**Ga7Te10 (R32): setting the change in volume per atom by pressure**

Our goal here: a change in volume per atom of -7.496 % for Ga7Te10 (R32), within 0.500 %, by choosing the right pressure. All runs are done with r2SCAN in VASP. You can pick from 2, 4, 6 and 8 GPa, and no other settings are possible for the runs.

The first setting is 8 GPa, which gives -17.994 %. The first run used the setting at one end of the range, and its result was too low. That leaves only the settings on one side, so the next run uses 6 GPa, which gives -15.254 %.

A linear estimate from the last two runs points to about 0.3 GPa. We take 2 GPa, the closest available setting, and get -7.301 %. That is close enough to -7.496 %, and the search ends after three runs.